Among 12 crystals that contain tantalum, one with a formation energy of -0.78 eV/atom is sought. The tolerance is 0.03 eV/atom. Candidates are calculated one after the other with PET-OMat-S in UPET 0.3.1. Earlier calculations give the mean nearest-neighbour distance of each candidate. The table lists them.

| candidate | structure | mean nearest-neighbour distance (Å) |
|---|---|---|
| Ta5NbN6 | Cm | 2.09 |
| Ta2V2Si7Ge | Imm2 | 2.64 |
| TiTaC2 | Imma | 2.20 |
| Ta2B | CdI2 type | 2.26 |
| Ta2ZnSi | Pmmm | 2.80 |
| Ta2WC3 | Cmcm | 2.19 |
| TaMo7 | P2/m | 2.73 |
| TaW4Mo3 | Cmmm | 2.74 |
| Ta3VB4 | Pm | 2.11 |
| Ti3TaAl6Ni2 | P2/m | 2.58 |
| TaAl2Ni | I-4m2 | 2.70 |
| Ta2Al3Ru3 | Pmmm | 2.67 |

Among crystals that contain tantalum, a larger mean nearest-neighbour distance mostly goes with a higher formation energy. Earlier results show this. The choice of candidate follows from it.

A first calculation for Ta2Al3Ru3 gives -0.44 eV/atom. The result is above the target. So a crystal with a smaller mean nearest-neighbour distance comes next: Ta2B, at 2.26 Å. It yields -0.40 eV/atom. For Ta2B, the value went the wrong way. The rule of thumb failed here. The mean nearest-neighbour distance alone does not decide. The search continues. Since the result was too high, I moved to a crystal with a smaller mean nearest-neighbour distance, Ta5NbN6 (2.09 Å), and got -1.17 eV/atom. Linear estimate: the target lies at a mean nearest-neighbour distance of about 2.18 Å. Among those left, Ta2WC3 is closest, with 2.19 Å. It gives -0.33 eV/atom. Drawn straight through the last two results, the line meets the target near 2.14 Å in mean nearest-neighbour distance. Ta3VB4 comes nearest of the rest, at 2.11 Å. The value is -0.79 eV/atom. It matches the target of -0.78 eV/atom. The search stops after five runs.